## Finding the biaxial strain in the (0001) plane that gives GaIn2BiP2 (P3m1) a specified density

For GaIn2BiP2 (P3m1), the biaxial strain in the (0001) plane is sought at which the density equals 5.626 g/cm³ within a tolerance of 0.006 g/cm³. The calculations are done with SevenNet-l3i5 in SevenNet. Runs are possible at -1.5, -1, -0.5 and 0 %, and at no intermediate or other setting.

At 0 %, the first calculation yields 5.551 g/cm³.
The result so far is too low, and since stretching a crystal usually lowers its density, the setting -0.5 % is the appropriate next step. It gives 5.590 g/cm³.
Taking the last two runs and assuming a straight line, the target is expected near -0.96 %. The nearest possible setting is -1 %, and it gives 5.629 g/cm³.
This is within the tolerance, and the search ends here.